### Ba2N (R-3m): finding the pressure that gives the wanted lattice parameter c

At which pressure does the lattice parameter c of Ba2N (R-3m) come to 22.3157 Å, within 0.0400 Å? We run r2SCAN+rVV10 calculations in the unnamed plane-wave code to find out. We restrict the search to 0, 0.5, 1 and 2 GPa, since the setup allows runs at these settings only.

The first run, at 0 GPa, gives 22.7512 Å.

The last run leaves the value too high. It is known that pressure usually shortens the lattice parameters. Accordingly, the next run takes 1 GPa, giving 22.3069 Å.

This falls within the tolerance, which completes the search in two runs.